Calculations with PBE in GPAW are run on one candidate at a time to find which of 14 films that contain bromine has an ionisation energy of 7.03 eV, within 0.20 eV. Before the calculations, the structures were relaxed using PBEsol. For each candidate, the band gap from earlier calculations is as follows.

```
candidate           crystal structure                               film  band gap (eV)
LiCuBr2(100)                   Pmn2_1                              8.0 Å            2.1
Ge4Br(111)                          –  13 Å, H-capped, Br at the surface            0.2
CsBrF6(11-20)                     R-3                              4.0 Å            3.7
CdBiBrO2(010)                  P2_1/m                              4.2 Å            3.1
Li2BrCl(11-20)                   P3m1                             16.0 Å            5.3
Na5Br2Cl3(100)                   C2/m                              9.1 Å            4.3
SrCaPBr(110)                        –             9 Å, Ca at the surface            0.6
LiAg2BrCl2(11-20)                P3m1                              7.7 Å            2.2
Cs2TiBr3Cl3(11-20)                R3m                             14.8 Å            1.7
NaBr(110)                   rock salt                             12.5 Å            3.7
Ag2IBr(11-20)                     R3m                              6.7 Å            2.0
Cu2BrCl(010)                   Pmc2_1                             19.9 Å            0.9
LiCrPBr(11-20)                   P3m1                              7.0 Å            0.2
RbTiPBr2(11-20)                 P-6m2                              4.2 Å            0.6
```

Earlier results suggest that, within films that contain bromine, the ionisation energy is mostly higher where the band gap is larger. This informs the next choice. Candidate one is Na5Br2Cl3(100): 6.41 eV. Below target. Next is Li2BrCl(11-20), whose band gap is larger, at 5.3 eV. It returns 7.16 eV. Close enough to 7.03 eV, so this crystal is the one looked for.